The aim is to find the biaxial strain in the (001) plane at which LaTiSi2 (Pmn2_1) has a volume per atom of 18.914 Å³, within 0.020 Å³. Each run is a PET-OMAD-S calculation in UPET. The available settings are -0.5, 0, +0.5 and +1 %, and no others can be run.

The first setting is +1 %, and it gives 19.316 Å³. The current result is too high, and stretching a crystal usually gives it more volume. The search therefore continues with +0.5 %, which gives 19.181 Å³.

A straight line through the last two points crosses the target at about -0.49 %. Of the available settings, -0.5 % is nearest. It gives 18.913 Å³. This is within the tolerance. The search is complete.